Search over biaxial strain in its plane for a target density of states near the Fermi level in ReMoS4 (single layer)

Which biaxial strain in its plane gives ReMoS4 (single layer) a density of states near the Fermi level of 0.54 states/eV per atom, within 0.01 states/eV per atom? Runs with LDA in SIESTA 5.4.2 are used to find it. Runs are available only at -1.5, -0.75, 0, +0.75 and +1.5 %.

Starting at 0 %, the calculation gives 0.49 states/eV per atom. This is below the target. A second run at +1.5 % is needed to see the trend. It gives 0.54 states/eV per atom. The search finished after two runs. The last result is within the tolerance.